# Sifting through films with (010) faces for a given electron affinity

Calculations with PBEsol in Quantum ESPRESSO 7.5 are made one candidate at a time, to find which of 12 films with (010) faces has an electron affinity of 2.54 eV, within 0.10 eV.

Each candidate's band gap has been calculated before, and the values are listed below.

```
candidate       crystal structure                     film  band gap (eV)
SrCl2(010)                      –  13 Å, Cl at the surface          5.032
AlGaBP3(010)                 Imm2                    3.6 Å          1.220
Y2Sc3N5(010)                 Immm                    4.6 Å          0.451
NbVO5(010)                     Cm                    3.7 Å          2.256
Ge3SnTe4(010)                  Cm                   10.6 Å          0.354
Sb4Te3Se3(010)               C2/m                    6.2 Å          0.000
ZnSiS3(010)                    Cc                   11.1 Å          1.727
AlGa2N3(010)                 Immm                    4.2 Å          1.431
LaYO3(010)                 P2_1/m                    3.8 Å          3.226
Na2SO4(010)                  Fddd                    7.3 Å          4.286
HfTiO4(010)                P2_1/m                    5.8 Å          4.148
Zn3CdO4(010)                   Cm                    5.0 Å          1.316
```

For films with (010) faces, earlier calculations suggest that the electron affinity is mostly smaller when the band gap is larger. The choice of candidates follows that trend.

1. The search starts with NbVO5(010), which gives 4.60 eV.
2. Above the target, then. Next in line is SrCl2(010), chosen for its larger band gap of 5.032 eV, and it gives 2.50 eV.

This crystal fits, and the search ends here.